Selecting from crystals of space group P-3m1 by volume per atom

Which of 12 crystals of space group P-3m1 has a volume per atom of 25.393 Å³, within 0.700 Å³? We calculate the volume per atom candidate by candidate with PBE+D3(BJ) in Quantum ESPRESSO.

For each candidate we already know the mean atomic mass, given below:

```
candidate  mean atomic mass (u)
AlBN2                        16
CdCu2SnO4                    53
AlB2N3                       15
Ga2SeS2                      57
Ca2NCl                       32
AlB2Sb3                      69
Al2SeS                       41
CaGe2Sn2                     85
Bi3Te2S                     152
Ga2SeS                       63
Cd2Au2O5                     78
Bi3TeSe2                    152
```

For crystals of space group P-3m1, earlier results link a higher mean atomic mass with a larger volume per atom in most cases. The next choice relies on this.

The first candidate is Ca2NCl, and its volume per atom comes out as 18.683 Å³. The result lies below the target. We move to a higher mean atomic mass and choose Cd2Au2O5 (78 u), which yields 12.981 Å³. The result for Cd2Au2O5 moves away from the target, against the rule of thumb. The mean atomic mass is not all that counts. We continue the search. Since the result is too low, we go to a higher mean atomic mass: Bi3TeSe2, at 152 u, gives 30.393 Å³. This is too high, so we take a crystal with a lower mean atomic mass next: CaGe2Sn2, whose mean atomic mass is 85 u. It gives 25.614 Å³. The result lies within the tolerance. We take this crystal as the answer and end the search.